**A crystal with a specified effective electron mass from among crystals of four elements**

To find a crystal among 12 crystals of four elements with an effective electron mass of 0.21 mₑ (within 0.04 mₑ), candidates were calculated one after another at the PBE level using VASP 6.6.1.

The following table collects the band gaps of the candidates, which are known from earlier calculations.

```
candidate    structure  band gap (eV)
Ga7InAs3P5          Cm            0.8
ZrHf2MoO8         Amm2            0.8
YAl2Ga3N6         P3m1            2.0
Zn2Hg2SnS5        Imm2            0.8
ZnCd3Te2Se2       Fmm2            0.5
Cs2PdBiAs         Amm2            0.5
ScAl2In2N5         R3m            1.0
Zn2Pb2TeSe3       Fmm2            0.5
Cd4TeSe2S         Pmm2            0.3
Al5InSb5As          Cm            0.5
ZrGe3Sn2O9       P-3m1            2.1
Hf2SiSnO8           P2            3.6
```

In earlier results for crystals of four elements, crystals with a larger band gap mostly had a larger effective electron mass as well, which guides the selection here. A first calculation for ZrGe3Sn2O9 gives 0.48 mₑ. Being too high, this led us to a candidate with a smaller band gap, namely YAl2Ga3N6 (2.0 eV), for which the calculation gives 0.21 mₑ. This matches the target of 0.21 mₑ within the tolerance, so this crystal is the one in question.